Among 13 crystals that contain cobalt, a crystal is sought whose volume per atom equals 17.25 Å³, within 0.30 Å³. Each candidate is calculated in turn with PBE in VASP.

Known values of the mean atomic mass for all candidates appear in the table below.

| candidate | mean atomic mass (u) |
|---|---|
| CoRu (R-3m) | 80.00 |
| La2Co3Os (P6_3/mmc) | 107.47 |
| Fe2CoNi (Cm) | 57.33 |
| CoRh3 (Cu3Au type) | 91.92 |
| Dy9Co2As4 (P4/mbm) | 125.34 |
| NaLiCo2O4 (P2/m) | 26.47 |
| Sc2Ga9Co3 (Cmcm) | 63.87 |
| TiNbAl2Co4 (P4/mmm) | 53.81 |
| Sc6Al16Co7 (Fm-3m) | 38.41 |
| MnCo3 (P-6m2) | 57.93 |
| Zr8FeCo3 (C222) | 80.20 |
| Co5Ru (P2/m) | 65.96 |
| Co2NiRu3 (P-3m1) | 79.96 |

Among crystals that contain cobalt, a higher mean atomic mass has mostly gone with a larger volume per atom in earlier results. The choice of candidate follows this. The search starts with Sc2Ga9Co3, whose volume per atom is found to be 15.08 Å³. A higher mean atomic mass is needed after this low result, and Co2NiRu3, at 79.96 u, is calculated next, giving 12.47 Å³. Contrary to the rule of thumb, Co2NiRu3 gives a value further from the target, which shows that the mean atomic mass is not the only factor. Further candidates are calculated. Since the result falls short of the target, the next candidate is La2Co3Os, with a higher mean atomic mass of 107.47 u. Its result is 17.22 Å³. In total three runs were needed to find the crystal that was looked for.